## Tuning the density of HfSeS (P-3m1) by biaxial strain in the (0001) plane

The workflow varies the biaxial strain in the (0001) plane for HfSeS (P-3m1). It stops when the calculated density is within 0.030 g/cm³ of 7.347 g/cm³. All runs use PET-OMat-S+D3(BJ) in UPET 0.3.1. Calculations are restricted to the settings -4.5, -3, -1.5 and 0 %.

Run one uses −1.5 %. It yields 7.177 g/cm³.

The value so far is too low. Since stretching a crystal usually lowers its density, the next setting is taken from the side this points to. That setting is −3 %. It gives 7.353 g/cm³.

The result is close enough to the target. The search finishes after two runs.